We are looking for a crystal with a mean nearest-neighbour distance of 2.060 Å, give or take 0.040 Å, among 15 crystals that contain phosphorus. Each candidate is calculated in turn with PBE, using the unnamed code.

Each candidate's mean atomic mass is already on hand and is given in the table below.

| candidate | structure | mean atomic mass (u) |
|---|---|---|
| GaPO4 | P3_121 | 27.4 |
| B6SbP2N3 | P31m | 24.2 |
| Al2PN | R3m | 24.7 |
| Al4GaP5 | R3m | 33.3 |
| Al4SbAsP2 | R3m | 45.8 |
| In6As5P | Cm | 91.2 |
| Nb4AsP3 | Cc | 67.4 |
| AlGaIn2P4 | Cm | 56.3 |
| Al3GaIn2P6 | Cm | 47.2 |
| TaNb2P3 | Cm | 76.6 |
| Al4P2S3 | P-6m2 | 29.6 |
| ZrP2S6 | P4_2/m | 38.4 |
| Hf2Si2PBr | P4mm | 87.3 |
| Fe3Co3P4 | Pmm2 | 46.8 |
| V2PBr | Amm2 | 53.2 |

As a guide: in earlier results for crystals that contain phosphorus, a higher mean atomic mass usually came with a larger mean nearest-neighbour distance.

1. The first candidate is V2PBr, and its mean nearest-neighbour distance comes out as 2.499 Å.
2. As the result is above the target, the next candidate should have a lower mean atomic mass. B6SbP2N3, at 24.2 u, comes out at 1.735 Å.
3. Linear estimate from the last two results: a mean atomic mass of about 36.5 u. The closest remaining candidate is ZrP2S6, at 38.4 u, which gives 2.098 Å.

This crystal meets the target of 2.060 Å, so no further candidates need checking.